This entry records a search among 12 films with (11-20) faces for an electron affinity of 4.168 eV, within 0.070 eV. I run r2SCAN in VASP for one candidate at a time. I used structures relaxed with PBE as input for these calculations. Below is the band gap of each candidate, taken from earlier calculations.

```
candidate	crystal structure	film	band gap (eV)
Ca2Zn2SeS3(11-20)	P3m1	6.3 Å	2.885
AlGaSbP(11-20)	R3m	8.3 Å	1.188
CrAgS2(11-20)	R3m	7.1 Å	0.499
Al4InSb5(11-20)	R3m	6.7 Å	0.295
PbSbAsO6(11-20)	P312	10.4 Å	2.897
SnPbO2(11-20)	R3m	7.6 Å	1.635
Pb3TeSeS(11-20)	P3m1	4.4 Å	1.817
LiBiO3(11-20)	R-3c	8.2 Å	0.395
AlB2P3(11-20)	P3m1	8.5 Å	0.710
Ga2AsP(11-20)	R3m	8.0 Å	1.153
Cd2HgSeS2(11-20)	P3m1	6.4 Å	1.635
SrSb2O6(11-20)	P-31m	5.4 Å	2.724
```

The choice is guided by earlier results for films with (11-20) faces, where a larger band gap has mostly come with a smaller electron affinity. The first candidate is AlGaSbP(11-20), and its electron affinity comes out as 4.054 eV. The value falls short, so the next candidate is Ga2AsP(11-20), with the smaller band gap of 1.153 eV. I get 4.114 eV. This is the crystal I was looking for.